At what share of Ga replaced by Al does GaBN2 (R3m) reach a density of 4.05 g/cm³, within 0.10 g/cm³? I worked it out with PBEsol calculations in VASP. The only settings I can do runs at are 0, 33.3, 66.7 and 100 %.

At 33.3 % the first calculation gives 4.64 g/cm³. The value is above the target, and with a single point I can't tell the direction, so I tried 100 % next, which gives 3.33 g/cm³. The straight line through the last two results hits the target around 63 %. The closest setting is 66.7 %, and that gives 4.00 g/cm³. Since this is within the tolerance, I ended the search here.

To sum up, here is each run in the sequence I carried them out:

```
share replaced (%),density (g/cm³)
33.3,4.64
100,3.33
66.7,4.00
```